Screening crystals that contain niobium by Debye temperature

The search is for a crystal among 9 crystals that contain niobium whose Debye temperature is 279.77 K, within 10.00 K. Candidates are calculated one at a time with PET-OMAD-S in UPET 0.3.1. Earlier calculations give the volume per atom of each candidate, as listed below.

```
candidate          volume per atom (Å³)
TaNbSb2 (Cm)                      20.72
Ta3NbCN3 (Cm)                     13.14
Ta5NbC3 (P31m)                    13.63
ZrNb7N8 (C2/m)                    10.67
Li2Nb3TeS6 (Amm2)                 19.19
Nb2WCN2 (P3m1)                    10.59
Hf2TaNbSi4 (Pmmm)                 16.31
NbW3 (P2/m)                       16.10
Ta3NbC4 (Pmmm)                    10.96
```

Since earlier results for crystals that contain niobium mostly pair a larger volume per atom with a lower Debye temperature, the candidates are chosen accordingly.

Ta3NbC4 is taken first, with a result of 507.53 K. Too high a result calls for a larger volume per atom. The choice falls on Hf2TaNbSi4, whose volume per atom is 16.31 Å³, and it gives 309.81 K. The result is too high. The next candidate therefore has a larger volume per atom: Li2Nb3TeS6, at 19.19 Å³, which gives 279.70 K. The result agrees with 279.77 K within the tolerance, which identifies this crystal as the one sought.